### Identification of a crystal with a target effective hole mass among crystals that contain zinc

Among 11 crystals that contain zinc, the one with an effective hole mass of 0.492 mₑ, within 0.040 mₑ, was sought. The effective hole mass was calculated for one candidate at a time at the r2SCAN level with the unnamed plane-wave code. Earlier calculations provide the minimum direct gap for every candidate. These values are given below.

| candidate | structure | minimum direct gap (eV) |
|---|---|---|
| Mg2ZnCd2HgTe6 | C2 | 1.4 |
| Mg4Zn3O7 | R-3m | 2.7 |
| MgZnGe2O6 | R3 | 3.9 |
| ZnCd3Hg2Te6 | P3m1 | 0.5 |
| Zn2TeSe | R3m | 1.0 |
| Mg2Zn2CdSe5 | I-4m2 | 2.0 |
| MgZnCdTe3 | P3m1 | 1.6 |
| ZnS | wurtzite | 2.8 |
| MgZn2Hg2Te5 | I-4m2 | 0.7 |
| Mg2Zn2CdS5 | I-4m2 | 2.6 |
| ZnCd4Se5 | Imm2 | 1.1 |

Earlier results for crystals that contain zinc show that those with a larger minimum direct gap mostly have a larger effective hole mass. This trend was used to guide the choice of candidates.

The first candidate was MgZn2Hg2Te5, for which an effective hole mass of 0.191 mₑ was obtained. A crystal with a larger minimum direct gap was required, since the result was too low. For ZnCd4Se5, with 1.1 eV, the calculation yielded 0.246 mₑ. A straight line through the last two results put the target at a minimum direct gap of about 2.9 eV. Of the candidates left, ZnS came nearest, at 2.8 eV, and gave 0.497 mₑ. This crystal is therefore the one that was sought, and the search was ended.